Candidates: 10 crystals that contain nickel. Wanted: a volume per atom of 21.79 Å³, tolerance 0.40 Å³. The volume per atom is computed candidate by candidate with PBE in VASP.

Candidates and their known mean atomic mass:

| candidate | structure | mean atomic mass (u) |
|---|---|---|
| Lu4Ga4Co7Ni3 | R-3m | 87.1 |
| Al3Ga3Ni10 | Pm | 54.8 |
| NiO | rock salt | 37.3 |
| TmNi2Si2 | I4/mmm | 68.5 |
| Nd5In11Ni6 | Cmmm | 106.2 |
| FeNi7 | Fm-3m | 58.3 |
| Tm3Ni3Pb4 | I-43d | 151.2 |
| AlNi6Sn2 | P-62m | 68.5 |
| AlNi | P4/mmm | 42.8 |
| AlFeNi6 | P4/mmm | 54.4 |

Known trend for crystals that contain nickel: mean atomic mass and volume per atom mostly rise together. The choice of candidates follows this.

The search starts with NiO, which gives 9.35 Å³. Too low. So the next pick has a higher mean atomic mass. Tm3Ni3Pb4, with 151.2 u, gives 22.27 Å³. The value is too high, so the search moves to a lower mean atomic mass. Nd5In11Ni6 has 106.2 u, and its result is 21.65 Å³. This crystal fits. The search is complete after three runs.